To find a Fermi velocity of 6.87 ×10⁵ m/s within 0.20 ×10⁵ m/s among 13 crystals that contain molybdenum, the candidates are calculated one by one with LDA in GPAW. The table below lists the mean nearest-neighbour distance of every candidate, taken from earlier calculations.

| candidate | mean nearest-neighbour distance (Å) |
|---|---|
| Ti2CuMo (Heusler) | 2.636 |
| VWMoC (P3m1) | 2.300 |
| W3Mo (Fm-3m) | 2.707 |
| CoMo (CsCl type) | 2.537 |
| IrMo (Pmma) | 2.682 |
| TiMoN2 (P-3m1) | 2.114 |
| WMo (CsCl type) | 2.701 |
| RuMoGe (P-6m2) | 2.533 |
| NbWMo2 (Heusler) | 2.721 |
| VMo (Cmmm) | 2.580 |
| AlMo (WC type) | 2.720 |
| MoB (WC type) | 2.242 |
| WMoGeC (P3m1) | 2.277 |

Among crystals that contain molybdenum, a larger mean nearest-neighbour distance mostly goes with a higher Fermi velocity, according to earlier results. The search makes use of this. The search starts with AlMo, whose Fermi velocity comes out as 5.90 ×10⁵ m/s. The result lies below the target. The search therefore moves to NbWMo2, whose mean nearest-neighbour distance is larger at 2.721 Å, and obtains 6.92 ×10⁵ m/s. This crystal fulfils the condition, which concludes the search.